A search by work function among films with (001) faces that contain oxygen

Which of 11 films with (001) faces that contain oxygen has a work function of 3.0 eV, within 0.2 eV? We calculate the work function with r2SCAN in the unnamed code, one candidate at a time. We know the mean nearest-neighbour distance of each candidate from earlier calculations, and the table shows these values.

```
candidate     crystal structure    film  mean nearest-neighbour distance (Å)
TiWO4(001)              P-42_1m  11.6 Å                                 1.91
CsSeO4(001)            I4_1/amd   7.3 Å                                 1.88
Sr2CuO3(001)               Immm  19.0 Å                                 2.13
Nb4O5(001)             P4_2/nmc   4.8 Å                                 2.01
Sr2CrO4(001)             I4/mmm  18.8 Å                                 2.10
RuO2(001)                rutile   6.2 Å                                 1.86
Sr2VO4(001)              I4/mmm   6.3 Å                                 2.13
HfNbO4(001)              I4_1/a   5.2 Å                                 1.95
Zr3HfO8(001)               Immm   3.5 Å                                 2.05
IrWO4(001)               P2_1/c   5.2 Å                                 1.87
AuO(001)                   C2/c   7.7 Å                                 1.98
```

To choose among the candidates, the search uses what earlier results show for films with (001) faces that contain oxygen, namely that a larger mean nearest-neighbour distance mostly comes with a smaller work function.

Starting with Nb4O5(001), we find a work function of 4.2 eV.

A larger mean nearest-neighbour distance should bring the value down, so we try Sr2CrO4(001) (2.10 Å) and find 3.0 eV.

With this result, the search has found the crystal it needs.